**Search among sheets that contain molybdenum by ionisation energy**

Calculations with HSE06@PBE in GPAW are made, candidate by candidate, to find which of 10 sheets that contain molybdenum reaches an ionisation energy of 9.86 eV within 0.20 eV. Structural relaxation had been carried out separately, with r2SCAN+D3(BJ), prior to these calculations. For each candidate, the band gap has been obtained in earlier calculations. The values are as follows.

```
candidate	form	band gap (eV)
CdMoTeO6	2 layers	4.573
MoSeS	4 layers	1.487
MoSe2	2 layers	1.713
WMo3S8	single layer	2.282
WMoTe4	single layer	1.546
Mo2Se3S	2 layers	1.589
MoS2	4 layers	1.541
ZrMo2O8	2 layers	5.026
Mo2TeSe2S	2 layers	1.802
Mo2TeS3	single layer	1.998
```

The choice is guided by earlier results for sheets that contain molybdenum, in which a larger band gap mostly came with a higher ionisation energy. The ionisation energy of MoSe2, taken first, comes out as 5.28 eV. A larger band gap is sought because the last value is too low. The candidate ZrMo2O8 (5.026 eV) is taken and gives 9.99 eV. This crystal is therefore the one sought, and the search ends after two runs.